Using LAK in VASP, the share of O replaced by N is varied until the gap between filled and empty levels of Y2O3 (P-3m1) lies within 0.1 eV of 1.3 eV. Relaxation of the crystal structures had been done beforehand with r2SCAN. Runs are possible at 0, 5.56, 11.11 and 16.67 % only, so the answer has to be one of these settings.

A first run is made at 11.11 % and gives 1.0 eV.

This is too low, and one run does not show which way to go, so a second run is made at 5.56 %. It gives 1.3 eV. That result lies close enough to 1.3 eV, so no further run is needed.